For WTe2 (Pmn2_1), we seek the strain along [010] under uniaxial stress at which the transverse strain equals 0.384 % within 0.070 %, using PBE+D3(BJ) calculations in VASP. For reference, the available settings are -2, -1, +1 and +2 %, and no others.

We begin at -2 %, which gives 0.753 %. It is known that a crystal that is stretched in one direction usually shrinks across it. With the current value too high, the next setting to try is -1 %, which yields 0.354 %. With this, the target of 0.384 % is reached within the tolerance, and no further runs are needed.